The aim of this part is to find the biaxial strain in the (111) plane at which the density of AlSb (zinc blende) reaches 4.28 g/cm³, to within 0.01 g/cm³, using PBEsol calculations in VASP. Only the settings -1.2, 0, +1.2 and +2.4 % were available for the runs.

The first run, at 0 %, gives 4.21 g/cm³.

It is known that stretching a crystal usually lowers its density. As the current value was too low, this pointed towards −1.2 %, and that run returned 4.28 g/cm³.

Since this result lies within the tolerance, the search was complete after two runs.